Runs with PBEsol in VASP are to find the biaxial strain in the (0001) plane at which the mean nearest-neighbour distance of CaAlCuSb2 (P3m1) is 2.687 Å, within 0.002 Å. Only -0.75, 0, +0.75 and +1.5 % are available as settings.

First run at 0 %: 2.697 Å. So far the value is too high. It is known that stretching a crystal usually moves its atoms apart, so the next run uses -0.75 % and gives 2.686 Å.

The target of 2.687 Å is met within tolerance, so the search stops here. For exactly 2.687 Å, interpolation between runs gives about -0.682 %.